We're looking among 13 films with (11-20) faces for one with a surface energy of 1.897 J/m², give or take 0.060 J/m². Each candidate is calculated with LDA in CP2K, one after the other.

The table below lists the mean nearest-neighbour distance for every candidate, taken from earlier calculations.

```
candidate,crystal structure,film,mean nearest-neighbour distance (Å)
CdGeO3(11-20),R-3c,5.3 Å,1.897
NiGe(11-20),R-3m,7.0 Å,2.368
KScO2(11-20),R-3m,6.4 Å,2.145
CoNiSi4(11-20),R-3m,3.8 Å,2.262
GeSnTeS(11-20),R3m,4.2 Å,2.546
CoSi2(11-20),CdI2 type,7.0 Å,2.222
CdPbSeS(11-20),R3m,6.0 Å,2.528
Ti2CO(11-20),R-3m,4.5 Å,2.050
CdZnS2(11-20),P3m1,5.9 Å,2.308
In2AsP(11-20),P3m1,6.3 Å,2.536
GeSn2C(11-20),R3m,5.9 Å,2.157
AlGaSbAs(11-20),P3m1,8.3 Å,2.460
Cd2SeS(11-20),P3m1,6.3 Å,2.495
```

Among films with (11-20) faces, a larger mean nearest-neighbour distance has mostly gone with a lower surface energy in earlier results, so we can use the mean nearest-neighbour distance as a guide.

We start with In2AsP(11-20), and its surface energy comes out at 0.669 J/m².

The result is below the target, so we pick a crystal with a smaller mean nearest-neighbour distance, namely CoNiSi4(11-20) at 2.262 Å, and get 1.879 J/m².

That is within the tolerance, so this crystal is the one we were looking for, found after two runs.